The question is which of 10 crystals that contain tantalum has a maximum zone-centre phonon frequency without LO shift of 729 cm⁻¹, within 20 cm⁻¹. The maximum zone-centre phonon frequency without LO shift is calculated for one candidate at a time with PET-OMAD-S in UPET 0.3.1. For each candidate, the volume per atom is known from previous calculations and is shown below.

| candidate | volume per atom (Å³) |
|---|---|
| TaNbCN (Cm) | 10.953 |
| Ta2WCN2 (Pm) | 11.204 |
| LiTaSe3 (R-3c) | 21.901 |
| TaWO4 (Cmmm) | 11.323 |
| TaVSe5 (P-1) | 20.803 |
| TaGa3 (I4/mmm) | 15.399 |
| ZrTa5C6 (P-3m1) | 11.188 |
| TaSiBi (P4/nmm) | 19.210 |
| Ti2TaNbSi8 (Amm2) | 14.232 |
| Ti2Ta3Si2C3 (R3m) | 12.809 |

Since earlier results for crystals that contain tantalum show that a larger volume per atom mostly comes with a lower maximum zone-centre phonon frequency without LO shift, that relation is used to decide which candidate to try. For the first candidate, Ti2Ta3Si2C3, the calculated maximum zone-centre phonon frequency without LO shift is 675 cm⁻¹. The value falls short, so the next choice is TaWO4, whose volume per atom of 11.323 Å³ is smaller. Its result is 721 cm⁻¹. Since this meets the target value 729 cm⁻¹, the search is finished.